Question: at which share of F replaced by Cl does the density of NaF (rock salt) reach 2.47 g/cm³, within 0.03 g/cm³? Calculations with PBEsol in VASP answer it. The only available settings are 0, 25, 50, 75 and 100 %.

First run at 50 %: 2.32 g/cm³. The result is too low. To find the direction, a second run is made at 75 %, which gives 2.24 g/cm³. A straight line through the two latest runs hits the target at about 3 %. At 0 %, the nearest available setting, the result is 2.81 g/cm³.

The target lies between the results at 0 % and 50 %, so the next run is at 25 %, between them: 2.48 g/cm³. This is within tolerance of the target, so the search ends. By interpolation between runs, the value 2.47 g/cm³ falls at about 26.6 %.

The runs described above are listed below in the order they were made.

```
share replaced (%)  density (g/cm³)
50                             2.32
75                             2.24
0                              2.81
25                             2.48
```